### Exercise: setting the mean nearest-neighbour distance of Al2Ga3As5 (I-4m2) by changing the strain along [100] under uniaxial stress

In this exercise, we look for the strain along [100] under uniaxial stress at which Al2Ga3As5 (I-4m2) has a mean nearest-neighbour distance of 2.4488 Å, to within 0.0020 Å. The calculations use PET-MAD-S 1.6 in UPET 0.3.1. You can only run the calculation at the following settings: -1.5, 0, +1.5 and +3 %.

The calculation at −1.5 % comes out at 2.4450 Å.

The current value is too low. We know that stretching a crystal usually moves its atoms apart. That points to +1.5 % as the next setting, and it gives 2.4582 Å.

From a straight line through the last two points, the target should lie near −0.6 %. The closest setting we can use is 0 %, and there the result is 2.4555 Å.

The target of 2.4488 Å sits between the results for −1.5 % and 0 %, but no setting lies between these two, and neither result is within the tolerance. The closest is −1.5 %, with 2.4450 Å. A straight line through both results hits the target at about −1.0 %.